Among 15 films that contain arsenic, one with a minimum direct gap of 4.25 eV is sought. The tolerance is 0.10 eV. Candidates are calculated one after another with r2SCAN in VASP.

The following table gives the mean nearest-neighbour distance of each candidate. The values come from earlier calculations.

| candidate | crystal structure | film | mean nearest-neighbour distance (Å) |
|---|---|---|---|
| YAsO4(110) | I4_1/amd | 7.5 Å | 1.796 |
| InAs(110) | zinc blende | 17.2 Å | 2.632 |
| ScAsO4(110) | I4_1/amd | 9.5 Å | 1.768 |
| AlAs(110) | zinc blende | 12.0 Å | 2.436 |
| KSn2AsBr2(11-20) | P-6m2 | 6.3 Å | 2.933 |
| AlGa2As2P(010) | Cm | 5.9 Å | 2.378 |
| Al3Sb2As(010) | Imm2 | 6.4 Å | 2.542 |
| Al2Ga3As5(100) | I-4m2 | 6.0 Å | 2.439 |
| GaInAs2(100) | Pmn2_1 | 16.5 Å | 2.489 |
| In3SbAs2(100) | I-4m2 | 8.8 Å | 2.666 |
| In5Sb2As3(100) | I-4m2 | 4.4 Å | 2.656 |
| GaIn4As5(11-20) | R3m | 8.5 Å | 2.570 |
| AlGaSbAs(11-20) | P3m1 | 8.4 Å | 2.480 |
| GaAlAs2(11-20) | R3m | 4.0 Å | 2.386 |
| Al2In3As3P2(010) | Cm | 8.3 Å | 2.433 |

Among films that contain arsenic, a larger mean nearest-neighbour distance mostly goes with a smaller minimum direct gap. The search uses this to pick candidates. GaInAs2(100) is calculated first. It gives 1.03 eV. The value is below the target. The next candidate should have a smaller mean nearest-neighbour distance. YAsO4(110) has 1.796 Å, and it gives 4.23 eV. The tolerance is met. The search ends after two runs.